We want to find the biaxial strain in the (001) plane at which HfTiVN3 (I4mm) has a density of states near the Fermi level of 0.53 states/eV per atom, give or take 0.01 states/eV per atom. To get there we run r2SCAN calculations in the unnamed plane-wave code. The settings we can run are -1.2, 0, +1.2 and +2.4 %, and those are the only ones available to us.

First we try −1.2 %. The result is 0.45 states/eV per atom. Since the first run sat at one end of the range and its value was already too low, there is only one direction left to go. So we move to +1.2 %, which gives 0.53 states/eV per atom. Close enough, so no further runs are needed.